This search looks among 12 crystals that contain selenium for one whose minimum direct gap is 1.467 eV within 0.070 eV, calculating candidates one by one with HSEsol in VASP. All structures had previously been relaxed with PBE, a different method from the one used for the properties.

The candidates and their known mean atomic mass are listed below.

```
candidate    structure  mean atomic mass (u)
Zr3TiSe8          Amm2                    79
Zn2TeSe            R3m                    84
Zn2Cd2SeS3        P3m1                    66
SnPSe3          P2_1/c                    77
CdHgTeSe          P3m1                   130
GaCuSe2          I-42d                    73
NaH6SeO6F           R3                    15
K2Na2GeSe4        Fddd                    57
Cd2Pb3Se2S3        R3m                   110
Mg4Te3Se            Cm                    70
SrCu2SnSe4        Ama2                    81
MgZn4Te4Se        Imm2                    88
```

Earlier results for crystals that contain selenium show that those with a higher mean atomic mass mostly have a smaller minimum direct gap, and this guided the choice of candidates.

The search starts with CdHgTeSe, for which the minimum direct gap is 0.198 eV. Since the result lies below the target, we turn to a crystal with a lower mean atomic mass, namely Cd2Pb3Se2S3 (110 u), which yields 1.108 eV. To raise the result, we choose a crystal with a lower mean atomic mass, Zn2TeSe at 84 u, which gives 1.308 eV. The straight line through the last two points reaches the target at a mean atomic mass near 63 u, and Zn2Cd2SeS3, whose mean atomic mass of 66 u is closest among those left, yields 1.532 eV. The search thus ends with this crystal as the one that was sought.